Search for a target mean nearest-neighbour distance among crystals of space group P3m1

Among 16 crystals of space group P3m1, we seek one with a mean nearest-neighbour distance of 1.67 Å within 0.04 Å. The mean nearest-neighbour distance is calculated for one candidate at a time with r2SCAN in VASP 6.6.1. The table below lists the previously known mean atomic mass of each candidate.

```
candidate	mean atomic mass (u)
WSi3C4	40
CdPbTeSe	132
Ga2CS	46
Zn4Te2SeS	78
Ta2V3CN4	58
HfNbAlN3	57
InB3N4	25
Ta3NbP4	95
AlGeP	44
AlGaInAs3	73
ScInO3	42
Ge2Pb	117
Zn3Hg3Te5O	121
Zn2CdCuO4	46
Cu2TeS	72
ZrSi2GeO8	29
```

The choice of the next candidate is informed by earlier results for crystals of space group P3m1, in which the mean nearest-neighbour distance tends to be larger where the mean atomic mass is higher.

The search starts with WSi3C4, which gives 1.91 Å.

With the result too high, InB3N4 is selected for its lower mean atomic mass (25 u). Its calculated value is 1.60 Å.

A linear estimate places the target at a mean atomic mass of about 28 u. Among the candidates still available, ZrSi2GeO8 (29 u) lies nearest and returns 1.66 Å.

The calculated value for ZrSi2GeO8, 1.66 Å, fulfils the target of 1.67 Å, ending the search after three runs.